# Searching crystals that contain antimony for a given effective electron mass

The question here is which of 11 crystals that contain antimony has an effective electron mass of 0.207 mₑ, within 0.010 mₑ. We calculate the effective electron mass one candidate at a time with LDA in SIESTA. These calculations use structures that were relaxed with a different method, PBEsol.

From earlier calculations, we already know the minimum direct gap of each candidate:

\begin{tabular}{lr}
\hline
candidate & minimum direct gap (eV) \\
\hline
Ga5SbAs2P2 (Cm) & 0.414 \\
K2TaSbO6 (P4/mmm) & 1.139 \\
Al2GaInSb4 (Cm) & 0.354 \\
Al2In3SbP4 (Cm) & 0.759 \\
Li2BiSbO6 (R3) & 1.740 \\
GaSbSe3 (Cc) & 0.845 \\
Al3Ga2SbAs4 (I-4m2) & 0.837 \\
Ga4SbAsP2 (Pmm2) & 0.394 \\
Pt4SbP7 (R3) & 1.276 \\
Al2InSb3 (I-4m2) & 0.695 \\
ScSbSe3 (Cc) & 0.928 \\
\hline
\end{tabular}

Among crystals that contain antimony, earlier results show that a larger minimum direct gap mostly comes with a larger effective electron mass. This guides which candidate we try next.

The first candidate is Al2GaInSb4, which gives 0.031 mₑ. With the value below the target, Al3Ga2SbAs4 is tried next for its larger minimum direct gap of 0.837 eV. The result is 0.071 mₑ. This is below the target. The next crystal is K2TaSbO6, whose minimum direct gap of 1.139 eV is larger. It gives 0.212 mₑ. That settles it: this is the crystal we were looking for, found after three runs.